We seek the share of Cs replaced by K that brings the density of Cs (bcc) to 1.88 g/cm³. The tolerance is 0.03 g/cm³. Calculations use SCAN in VASP 6.6.1. Calculations are available only at 0, 25, 50 and 75 %.

We start at 75 %. This gives 1.23 g/cm³. The search began at an end of the available settings. That result falls short of the target. The next candidate is 50 %, on the only side left. It yields 1.48 g/cm³. A straight line through the last two runs reaches the target at about 10 %. The nearest available setting is 0 %. It gives 1.87 g/cm³. The result lies within the tolerance. The search ends after three runs.